The target is a density of states near the Fermi level of 0.62 states/eV per atom, within 0.01 states/eV per atom. The candidates are 10 crystals of the NiAs type. Each run uses PW91 in GPAW on one candidate. Atomic positions and cells were relaxed beforehand with PBEsol.

For every candidate, the mean atomic mass is already known. It is given in the table below.

| candidate | mean atomic mass (u) |
|---|---|
| NiTe | 93.15 |
| CdTe | 120.00 |
| PtTe | 161.34 |
| PtSn | 156.90 |
| NiSe | 68.83 |
| SbTe | 124.68 |
| NiAs | 66.81 |
| NiS | 45.38 |
| NiSb | 90.23 |
| ZnTe | 96.49 |

The choice of candidates is guided by earlier results. For crystals of the NiAs type, those with a higher mean atomic mass mostly have a lower density of states near the Fermi level.

1. Candidate 1 is NiAs, with a density of states near the Fermi level of 0.56 states/eV per atom.
2. Too low a value calls for a lower mean atomic mass. The next candidate is NiS, at 45.38 u. The result is 0.62 states/eV per atom.

The target of 0.62 states/eV per atom is reached within the tolerance. This crystal is the answer, found after two runs.